The aim of this search is to find the biaxial strain in the (001) plane at which the minimum direct gap of Mg3BN3 (P4/mmm) reaches 1.29 eV, within 0.02 eV. Each run is an HSE06 calculation in VASP. The crystal structures used here were relaxed beforehand with r2SCAN. Runs are available only at the following settings: -2, -1, 0, +1 and +2 %.

At 0 %, the first calculation gives 1.50 eV. The result lies above the target. With only one run, the direction is not yet known, so the next run is placed at +2 %. It gives 1.30 eV. This value matches 1.29 eV within the tolerance, which ends the search.